At which pressure does the lattice parameter c of Hg2TeSe (R-3m) reach 20.74 Å, within 0.01 Å? We answer this with PBE calculations in VASP. The setting must come from the list 0, 0.5, 1 and 1.5 GPa, as these are the only values at which a run is possible.

We begin at 0 GPa and obtain 20.82 Å. So far the value is too high. Given that pressure usually shortens the lattice parameters, the search turns to 0.5 GPa, where the calculation yields 20.75 Å. The value falls within the tolerance, which concludes the search.